At which biaxial strain in its plane does the minimum direct gap of In3Se2S (single layer) reach 1.79 eV, within 0.01 eV? Calculations with rSCAN in VASP 6.6.1 answer this. All structures used here had first been relaxed with r2SCAN. Calculations can be done at 0, +0.5, +1 and +1.5 % and at no other setting.

The first run, at 0 %, gives 2.06 eV. A value that is too high at the outermost setting leaves a single direction open. The search therefore continues with +0.5 % and obtains 1.97 eV. A straight line through the two latest results crosses the target near +1.50 %. The closest available setting is +1.5 %, and it yields 1.79 eV. With this value the target of 1.79 eV is met, and no further run is needed.